## Volume per atom as a selection criterion for crystals of space group C2/m

This section describes a search among 9 crystals of space group C2/m for a volume per atom of 11.594 Å³, with a tolerance of 0.300 Å³. Calculations are performed with PET-OMat-S in UPET, one candidate at a time. For all candidates, the mean atomic mass is available in advance, as listed below.

| candidate | mean atomic mass (u) |
|---|---|
| ScAlSb2O6 | 41.15 |
| Zr7HfC8 | 57.07 |
| Hf2Nb3C2N3 | 70.17 |
| TaPO5 | 41.70 |
| NiCuAg2Au4Sn4 | 133.39 |
| W3Mo2Si10 | 68.28 |
| Li2VCrO4 | 22.60 |
| ZrAg2PbS4 | 80.30 |
| SiGeC | 37.58 |

Among crystals of space group C2/m, earlier results show that the volume per atom is mostly larger where the mean atomic mass is higher. The candidates are chosen with this in mind.

The first candidate is NiCuAg2Au4Sn4, for which a volume per atom of 19.794 Å³ is obtained. A lower mean atomic mass is sought in the next candidate because the last result lies above the target. This leads to Hf2Nb3C2N3, with 70.17 u, which gives 11.587 Å³. This crystal is therefore accepted as the one looked for, and the search is concluded.